# Search over pressure for a chosen lattice parameter a of AlCuF4 (Cmmm)

The task is to find the pressure at which the lattice parameter a of AlCuF4 (Cmmm) reaches 6.828 Å, within 0.001 Å. Each run is a PBE+D3(BJ) calculation in VASP. The workflow accepts 0, 0.5, 1 and 2 GPa as settings and no others.

A first calculation at 2 GPa gives 6.815 Å. 0.5 GPa is chosen next because the value is too low and pressure usually shortens the lattice parameters. The calculation returns 6.828 Å. With this result inside the tolerance, the workflow finishes after two runs.